Finding the strain along [1-100] under uniaxial stress at which BN (P6_3/mmc) reaches a target minimum direct gap

The question is at which strain along [1-100] under uniaxial stress the minimum direct gap of BN (P6_3/mmc) reaches 3.35 eV, within 0.01 eV. This can be answered with calculations using PBEsol in FLEUR MaX-R8.1. All structures used here come from an earlier relaxation with rev-vdW-DF2. Runs can be set up at -1.5, 0, +1.5 and +3 %, but not at any setting other than these.

The first run, at +1.5 %, gives 3.41 eV. Too high so far. To see which way the value moves, a second run at +3 % is needed, and it gives 3.35 eV. That is within tolerance of the target, so the search stops here.